This protocol describes a search for the share of Se replaced by S at which the lattice parameter a of MgZn2CdSe4 (Cm) equals 14.522 Å within 0.040 Å. All runs use PBEsol in GPAW. The runs can only be carried out at the following settings: 0, 25, 50, 75 and 100 %.

We start at 0 % and obtain 15.147 Å.

Because the opening run was made at an extreme setting and already gave a value that is too high, the search can only move in one direction. We continue with 25 %, which yields 15.008 Å.

The direction was right, but the step was too short. The next run is at 50 %, further on. It gives 14.768 Å.

From a linear estimate through the two most recent runs, the target should lie at about 76 %. The next run is at 75 %, the nearest available setting, and gives 14.537 Å.

That is close enough to the target, and no further run is needed.